We want to find the pressure at which the band gap of CaMg2As2 (P-3m1) comes to 1.10 eV, to within 0.01 eV, and use AM05 calculations in Quantum ESPRESSO 7.5 for this purpose. The atomic positions and cell shapes had already been relaxed with PBEsol before the present calculations. Runs exist for 0, 1, 2, 3 and 4 GPa and for no other settings, so the question has to be answered on this grid.

We start at 3 GPa and obtain 1.07 eV. This value lies below the target. One run alone does not tell us in which direction to go, so we try 2 GPa next and obtain 1.10 eV. This result is close enough to the target of 1.10 eV, and the search stops after two runs.